Search among 8 crystals of space group I-4 for a band gap of 2.882 eV, within 0.080 eV. Each candidate is calculated separately with r2SCAN, using the unnamed code. The table gives the volume per atom of the candidates, taken from earlier calculations.

```
candidate    volume per atom (Å³)
AlGaCuAgTe4                 28.97
MnGaInTe4                   33.43
LiAl2AgS4                   20.53
LiAl2AgTe4                  30.39
Zn2SiGeAs4                  22.01
ZnCdGe2P4                   21.16
HfSnS4                      29.44
LiAl2AgSe4                  23.90
```

The choice is guided by earlier results for crystals of space group I-4: in these, a larger volume per atom mostly comes with a smaller band gap.

MnGaInTe4 is calculated first and gives 0.928 eV. Too low. Next is a crystal with a smaller volume per atom, namely ZnCdGe2P4 (21.16 Å³), which gives 1.359 eV. Since the value is below the target, we move to a smaller volume per atom and take LiAl2AgS4, whose volume per atom is 20.53 Å³. The result is 3.282 eV. After three runs, the search stops here. The rule and the results so far place the volume per atom of the wanted crystal between 20.53 Å³ and 21.16 Å³. No untried candidate has a volume per atom in that range. The closest value came from LiAl2AgS4, with 3.282 eV.